# Selection of crystals of three elements by volume per atom

The question considered here is which of 13 crystals of three elements has a volume per atom of 26.725 Å³, within 0.700 Å³. The volume per atom is calculated for one candidate at a time with WC in Quantum ESPRESSO.

Each candidate is listed below with its mean atomic mass, a quantity already known:

```
candidate	mean atomic mass (u)
La2Br3F3 (P-6)	71.82
LuNiSb (half-Heusler)	118.47
ScNi3B2 (P6/mmm)	40.44
GaAlAs2 (P-4m2)	61.64
Sc2BC2 (I4/mmm)	24.95
Sr4Se3O (Pm-3m)	75.42
TaVC2 (P-6)	63.98
RuMoN2 (R-3m)	56.26
ScPtSb (half-Heusler)	120.60
Ti2AlN (P6_3/mmc)	34.18
Tl2SnCl6 (Fm-3m)	82.24
ScCo3B2 (P6/mmm)	40.56
In3Sb2P (I-4m2)	103.16
```

For crystals of three elements, previous results indicate that the volume per atom is mostly larger where the mean atomic mass is higher. The choice of the next candidate is based on this trend. The search begins with La2Br3F3. Its volume per atom is calculated to be 21.385 Å³. Since the value is too low, Tl2SnCl6 is calculated next, its mean atomic mass (82.24 u) being higher. The result is 26.611 Å³. This crystal is the one sought, and the search concludes after two runs.